In this exercise, the biaxial strain in its plane is varied until the maximum atomic spin moment of TaNb2VS8 (single layer) lies within 0.030 μB of 0.654 μB. The maximum atomic spin moment is calculated with WC in GPAW 26.7.0. Before these calculations, the structures had been relaxed with another method, PBE. Keep in mind that calculations are possible at -2.4, -1.2, 0, +1.2 and +2.4 % only.

A first calculation at 0 % yields 1.058 μB. Next, to find out which way to move from a value that is too high, we run at -1.2 %: 0.836 μB.

Next, a linear estimate from the last two runs gives about -2.2 %, so the run is made at -2.4 %. It gives 0.671 μB. That is close enough to 0.654 μB to lie within the tolerance, so the search stops after three runs.